Which of 9 films that contain zinc has an electron affinity of 4.1 eV, within 0.1 eV? This is found by calculations with r2SCAN+D4 in the unnamed plane-wave code, one candidate at a time. The crystal structures were relaxed beforehand with r2SCAN. This is a different method.

The band gap of each candidate is known from earlier calculations. The values are listed below.

<table>
<tr><th>candidate</th><th>crystal structure</th><th>film</th><th>band gap (eV)</th></tr>
<tr><td>MgZn3Cd2O6(10-10)</td><td>P31m</td><td>10.2 Å</td><td>1.5</td></tr>
<tr><td>Zn2BeSe2S(11-20)</td><td>P3m1</td><td>7.6 Å</td><td>3.0</td></tr>
<tr><td>MgZn2Cd3O6(10-10)</td><td>P31m</td><td>5.1 Å</td><td>1.7</td></tr>
<tr><td>ZnHgTeSe(11-20)</td><td>P3m1</td><td>4.3 Å</td><td>2.4</td></tr>
<tr><td>HgZnTe2(11-20)</td><td>R3m</td><td>11.1 Å</td><td>1.2</td></tr>
<tr><td>MgZnSe2(11-20)</td><td>P3m1</td><td>10.4 Å</td><td>2.9</td></tr>
<tr><td>ZnCd2S3(100)</td><td>C2</td><td>12.0 Å</td><td>2.2</td></tr>
<tr><td>MgZn4S5(100)</td><td>Imm2</td><td>7.6 Å</td><td>3.2</td></tr>
<tr><td>ZnSe(11-20)</td><td>wurtzite</td><td>6.1 Å</td><td>2.8</td></tr>
</table>

For films that contain zinc, earlier results indicate that a larger band gap mostly goes with a smaller electron affinity. The candidates are chosen with this in mind.

1. The first candidate is ZnSe(11-20). Its electron affinity comes out as 3.4 eV.
2. Too low a value is found. Next comes MgZn2Cd3O6(10-10), whose band gap is smaller, at 1.7 eV. The result is 4.3 eV.
3. Too high a value is found. Next comes ZnCd2S3(100), whose band gap is larger, at 2.2 eV. The result is 4.1 eV.

This crystal meets the requirement. The search is finished after three runs.